Searching crystals that contain strontium for a target effective electron mass

This search asks which of 13 crystals that contain strontium has an effective electron mass of 0.298 mₑ, within 0.020 mₑ. We calculate the effective electron mass with r2SCAN+D3(BJ)-ATM in the unnamed plane-wave code, one candidate at a time.

Earlier calculations give the minimum direct gap of each candidate, listed below.

```
candidate,minimum direct gap (eV)
SrCaHf2O6 (Cmmm),4.283
SrCaTi2O6 (Amm2),2.813
SrCdSn2P4 (I-4),0.528
SrAlGaSe4 (P4/nbm),2.619
Sr2HfGeO6 (Fm-3m),5.393
SrMgO2 (P4/mmm),2.740
SrCaZr2O6 (Cmmm),3.920
SrCaTi2O6 (Cmmm),2.603
SrCa2As2 (P-3m1),2.295
Sr2ScNbO6 (Fm-3m),3.286
Sr2HfSiO6 (Fm-3m),4.928
Sr2HfSnO6 (Fm-3m),4.927
SrHgPI (Pmm2),1.129
```

For crystals that contain strontium, earlier results link a larger minimum direct gap to a larger effective electron mass in most cases, and the choice of the next candidate follows this trend.

1. SrCaTi2O6 (Amm2) comes first and gives an effective electron mass of 0.666 mₑ.
2. The result exceeds the target. We pick SrHgPI, with a smaller minimum direct gap of 1.129 eV, and obtain 0.298 mₑ.

The result falls within the tolerance of the target, so this crystal is the one sought, found after two runs.